The aim is to find the pressure at which NiSi2 (fluorite) has a mean nearest-neighbour distance of 2.292 Å (tolerance 0.004 Å). Calculations were run with PBEsol in the unnamed plane-wave code. The available settings are limited to 0, 5, 10, 15 and 20 GPa.

The search begins at 0 GPa, which yields 2.334 Å. The value so far is too high. Since pressure usually brings the atoms closer together, the next run used 5 GPa, which gave 2.311 Å. From a linear estimate the target should lie at roughly 9.1 GPa. The run is made at 10 GPa, the closest available setting, and returns 2.291 Å. That lies close enough to 2.292 Å, and the search stops after three runs.